Which biaxial strain in the (0001) plane gives the mean nearest-neighbour distance we want for BN (P6_3/mmc)

We want the biaxial strain in the (0001) plane at which BN (P6_3/mmc) has a mean nearest-neighbour distance of 1.4452 Å, to within 0.0030 Å. To find it we run LDA in SIESTA at several settings. The setup allows runs at -4.5, -3, -1.5 and 0 % and at nothing in between.

At -1.5 % the result is 1.4241 Å. Our last value was too low, and since stretching a crystal usually moves its atoms apart, we know where to look next. The run at 0 % gives 1.4458 Å.

That meets the target of 1.4452 Å within the tolerance, so no further runs are needed. If we interpolate between the runs, the setting for exactly 1.4452 Å comes out near -0.04 %.